From 8 crystals that contain cobalt, a crystal is to be identified whose mean nearest-neighbour distance is 2.2420 Å, within 0.0200 Å. The mean nearest-neighbour distance is obtained one candidate at a time from PBE calculations in VASP 6.6.1.

The following table gives the mean atomic mass of all candidates, as known beforehand.

| candidate | mean atomic mass (u) |
|---|---|
| Fe2Co (Fmmm) | 57 |
| Mn3Al3Co2 (P-6m2) | 45 |
| CoPdB (Fmmm) | 59 |
| NdCoNi2B4 (Pm) | 45 |
| Nb2CoIr (P4/mmm) | 109 |
| MnCoNi5Pt (Pmmm) | 75 |
| CoPtTe2 (P-3m1) | 127 |
| TaCo2Cu (P4/mmm) | 91 |

Since earlier results for crystals that contain cobalt show that a higher mean atomic mass mostly accompanies a larger mean nearest-neighbour distance, this relation serves as a guide in choosing among the candidates.

The first candidate is NdCoNi2B4, whose mean nearest-neighbour distance comes out as 1.9948 Å.

The result lies below the target. The next choice is therefore MnCoNi5Pt, whose mean atomic mass of 75 u is higher. Its result is 2.5269 Å.

A straight line through the last two results puts the target at a mean atomic mass of about 59 u. Of the crystals left, CoPdB comes nearest, with 59 u. It gives 2.2425 Å.

The result matches the target of 2.2420 Å within the tolerance, so this crystal is the one looked for, found after three runs.